Calculations with rSCAN, run in GPAW, are used here to find which of 8 crystals that contain iodine has a band gap of 1.3 eV, within a tolerance of 0.1 eV, testing one candidate at a time. Before these calculations, each structure was relaxed with another method, rev-vdW-DF2. We already know the mean atomic mass of all candidates. The table lists it.

| candidate | mean atomic mass (u) |
|---|---|
| PbIBr (R3m) | 138.0 |
| NbPI (P-6m2) | 83.6 |
| Ge3I4Br2 (P-3m1) | 98.4 |
| In2PI (P-6m2) | 96.9 |
| PbI2 (Cmce) | 153.7 |
| FeI2 (CdI2 type) | 103.2 |
| SiSeI2 (C2/m) | 90.2 |
| Ga2PI (R3m) | 74.3 |

Previous results for crystals that contain iodine point to a pattern. Those with a higher mean atomic mass tend to have a larger band gap, and this pattern steers the search.

First in line is NbPI, with a result of 0.0 eV. Since the value falls short, the search moves to Ge3I4Br2, whose mean atomic mass of 98.4 u is higher. It gives 1.4 eV. That result lies within the tolerance, which makes this crystal the one being sought. The search ends after two runs.